We seek, among 11 crystals of space group Imm2, a crystal whose minimum direct gap is 0.41 eV to within 0.05 eV. Each candidate is calculated in turn using PBE+D3 in CP2K.

Earlier calculations give the following values of formation energy for the candidates.

```json
[
  {"candidate": "Al3In2Sb4As", "formation energy (eV/atom)": -0.180},
  {"candidate": "Al3Ga2Sb4As", "formation energy (eV/atom)": -0.208},
  {"candidate": "In2B3N5", "formation energy (eV/atom)": -0.240},
  {"candidate": "Al2Ga3Sb3P2", "formation energy (eV/atom)": -0.274},
  {"candidate": "ZnCd4Te5", "formation energy (eV/atom)": -0.537},
  {"candidate": "Al4GaAs5", "formation energy (eV/atom)": -0.475},
  {"candidate": "ZnCd4Se5", "formation energy (eV/atom)": -0.656},
  {"candidate": "Al2Ga3Sb3As2", "formation energy (eV/atom)": -0.245},
  {"candidate": "Al3AsP2", "formation energy (eV/atom)": -0.582},
  {"candidate": "CsRbIn2BrCl5", "formation energy (eV/atom)": -1.661},
  {"candidate": "MgZn2Te3", "formation energy (eV/atom)": -0.551}
]
```

For crystals of space group Imm2, earlier results indicate that the minimum direct gap is mostly smaller where the formation energy is higher. The choice of candidates follows this trend.

The first candidate is In2B3N5. Its minimum direct gap comes out as 1.32 eV. The result exceeds the target. We therefore choose Al3In2Sb4As, whose formation energy is higher (-0.180 eV/atom), and obtain 0.42 eV. This is the required crystal. The search took two runs.